Strain along [100] under uniaxial stress that gives LaMnRuSi2 (I-4m2) the wanted volume per atom

The workflow varies the strain along [100] under uniaxial stress for LaMnRuSi2 (I-4m2). It stops when the calculated volume per atom is within 0.010 Å³ of 17.783 Å³. All runs use SevenNet-l3i5 in SevenNet. The available settings are limited to -1.5, 0, +1.5 and +3 %.

Run one uses 0 %. It yields 17.622 Å³.
The current value is too low. It is known that stretching a crystal usually gives it more volume. The search therefore moves to +3 %, which gives 17.783 Å³.
The target of 17.783 Å³ is reached within the tolerance. The search stops after two runs.